The task is to find the biaxial strain in the (0001) plane at which AlGaCu2O4 (P-3m1) has a density of 5.534 g/cm³, within 0.010 g/cm³. Calculations with revTPSS in VASP 6.6.1 provide the answer. You can run the calculation only at -0.8, 0, +0.8 and +1.6 %.

The search begins at 0 %, which gives 5.674 g/cm³. The current value is too high. From physics we know that stretching a crystal usually lowers its density, so +1.6 % is the sensible next choice. It yields 5.529 g/cm³. This lies within the tolerance, so the search stops.